## Finding a target minimum direct gap among crystals of space group R3

Using PBE+D3(BJ) in VASP, the minimum direct gap was calculated for one candidate at a time, to find which of 14 crystals of space group R3 reaches 3.3 eV, within 0.1 eV.

For reference, here is the formation energy of every candidate, taken from previous calculations.

| candidate | formation energy (eV/atom) |
|---|---|
| ZnGeBr6 | −0.81 |
| TiPbI6 | −0.99 |
| ScGaCl6 | −1.70 |
| HfCdBr6 | −1.42 |
| MgTeO | −1.33 |
| MgSO | −1.57 |
| TiPbBr6 | −1.28 |
| TiPbCl6 | −1.50 |
| ZrZnI6 | −1.06 |
| ScAlCl6 | −1.93 |
| Hf3SeS5 | −1.64 |
| CdSnBr6 | −0.96 |
| Sn3SeS5 | −0.50 |
| PbSb2O6 | −1.24 |

Earlier data on crystals of space group R3 point the way here. Those with a higher formation energy mostly show a smaller minimum direct gap.

A first calculation for CdSnBr6 yields a minimum direct gap of 1.9 eV. The result lies below the target. We therefore moved to a lower formation energy and tried MgSO (−1.57 eV/atom), which gives 2.1 eV. The value falls short, which points to a crystal with a lower formation energy. Next is ScAlCl6 (−1.93 eV/atom), giving 3.8 eV. A straight line through the last two results puts the target at a formation energy of about −1.82 eV/atom. Of the crystals left, ScGaCl6 comes nearest (−1.70 eV/atom), and it gives 3.3 eV. This crystal is the one we were looking for, so the search stops here.